This brief searches 13 crystals that contain silicon for one whose minimum direct gap is 3.5 eV, to within 0.1 eV. Each candidate is calculated in turn with LDA, using CP2K.

Earlier calculations give the formation energy for every candidate, as shown in the table.

```
candidate          formation energy (eV/atom)
Si7SnC8 (Pm)                            -0.06
SiS2 (Ibam)                             -0.75
Si7Sn (P-43m)                            0.07
Si5Sn (Imm2)                             0.07
Si4SnC5 (P3m1)                           0.07
SiGe5 (Imm2)                             0.01
SiGe2 (P-3m1)                            0.01
SiGe7 (P-43m)                            0.01
Si3Sb4O12 (I-43d)                       -2.17
TiSi2O6 (C222)                          -3.05
Si3Ge5 (P-43m)                           0.02
Si2CO2 (I-4m2)                          -1.72
Si3N4 (I-43d)                           -1.42
```

For crystals that contain silicon, earlier results suggest that the formation energy and the minimum direct gap tend to move in opposite directions. Candidates with a higher formation energy are therefore expected to have a smaller minimum direct gap.

The search begins with Si5Sn. Its minimum direct gap is 0.6 eV. Too low. A lower formation energy should help, so Si3Sb4O12 (-2.17 eV/atom) comes next and yields 3.9 eV. Next comes Si2CO2, whose formation energy of -1.72 eV/atom is closest to the linear estimate of -1.90 eV/atom. Its result is 2.7 eV. No match was found. The expected formation energy lies between -2.17 eV/atom and -1.72 eV/atom, based on the results collected and on the rule that steered the search. None of the candidates not yet tried falls inside this interval. The one that came closest was Si3Sb4O12, with 3.9 eV.